Among 10 crystals that contain tin, which one has a formation energy of -0.328 eV/atom (within 0.080 eV/atom)? We compute candidates singly with PBE in VASP 6.6.1. The candidates and their known mean atomic masses:

```
candidate	mean atomic mass (u)
Nd3Mn2Ga5Sn4 (Immm)	97.58
GeSn2Pb (Pm)	129.31
BaTiSnPbO6 (F-43m)	60.71
ZrHfSn2Se8 (C2/m)	94.91
MgCdSn2O6 (Cm)	47.01
Sc2Sn2Te5 (Cm)	107.26
Ni2AgSn2 (I4_1/amd)	92.54
CdSnSeS (R3m)	85.54
Er2CoSn2 (C2/m)	126.17
SiSnPb (P3m1)	118.00
```

For crystals that contain tin, earlier results link a higher mean atomic mass mostly to a higher formation energy. We pick candidates with this in mind. The search begins with GeSn2Pb and obtains 0.138 eV/atom. Since the value is too high, we choose SiSnPb, with a lower mean atomic mass of 118.00 u, and obtain 0.262 eV/atom. SiSnPb goes against the rule of thumb and moves away from the target. The mean atomic mass alone does not decide, and we go on. We need a lower mean atomic mass and take Nd3Mn2Ga5Sn4, with 97.58 u. It returns -0.363 eV/atom. That matches the target -0.328 eV/atom within the tolerance, and the search stops at this crystal after three runs.